The question addressed here is at which share of Bi replaced by Sb the volume per atom of BaSrBi6 (P4/mmm) reaches 33.66 Å³, within 0.20 Å³, and calculations with MACE 0.3.16 at the MACE-MPA-0 level are used to answer it. Only the settings 0, 16.7, 50, 83.3 and 100 % are accessible to the calculations, which restricts the comparison to these points.

The first run, at 83.3 %, gives 31.09 Å³. Being too low, the value calls for a second run to find the direction, and at 50 % this yields 32.20 Å³.

A straight line through the last two runs reaches the target at about 6 %, and the nearest available setting, 0 %, gives 33.65 Å³. Since this meets the target of 33.66 Å³ within the tolerance, the search ended here, having required three runs in all.